Our aim is a crystal with an effective electron mass of 0.246 mₑ, within 0.020 mₑ, among 14 crystals of space group P4mm. We calculate candidates one after the other with r2SCAN in VASP. For each candidate, the band gap is already known from earlier calculations:

```json
[
  {"candidate": "BaTiPb2O6", "band gap (eV)": 0.569},
  {"candidate": "MgSnO3", "band gap (eV)": 1.904},
  {"candidate": "SnPbBr2F2", "band gap (eV)": 2.385},
  {"candidate": "Rb2Mg2SbP", "band gap (eV)": 1.549},
  {"candidate": "SrZn2AsP", "band gap (eV)": 0.531},
  {"candidate": "CaTiPb2O6", "band gap (eV)": 0.939},
  {"candidate": "SrTiPb2O6", "band gap (eV)": 1.020},
  {"candidate": "CaTi2SnO6", "band gap (eV)": 1.311},
  {"candidate": "YScIn2N4", "band gap (eV)": 1.023},
  {"candidate": "HfSnPb2O6", "band gap (eV)": 2.915},
  {"candidate": "CsTlICl", "band gap (eV)": 3.069},
  {"candidate": "Y3GaIn2N6", "band gap (eV)": 0.869},
  {"candidate": "CaZrO3", "band gap (eV)": 3.991},
  {"candidate": "Y2ScInN4", "band gap (eV)": 0.852}
]
```

For crystals of space group P4mm, earlier results show that the effective electron mass mostly rises with the band gap, with a larger band gap giving a larger effective electron mass. This steers the search. Our first calculation, for Y2ScInN4, yields an effective electron mass of 0.290 mₑ. Too high. We therefore turn to BaTiPb2O6, whose band gap is smaller at 0.569 eV, and obtain 0.249 mₑ. With this result the crystal matches 0.246 mₑ, and the search stops after two runs.